The aim is to set the biaxial strain in the (100) plane so that Ba2ZrSnO6 (P4/mmm) reaches a minimum direct gap of 2.117 eV, to within 0.050 eV. Calculations with PBEsol in FLEUR are used for this. Bear in mind that the runs are limited to -1.5, 0, +1.5 and +3 %.

Run one, at 0 %, returns 2.560 eV.

That is too high. A second point is needed to see the trend. At +3 % the value is 2.007 eV.

The results at 0 % and +3 % bracket the target. We try +1.5 %, which lies between them, and get 2.275 eV.

No setting meets the target. The settings +1.5 % and +3 % are neighbours, and 2.117 eV falls between their results. Both miss the tolerance. The nearer is +3 %, with 2.007 eV. Linear interpolation puts the target at roughly +2.4 %.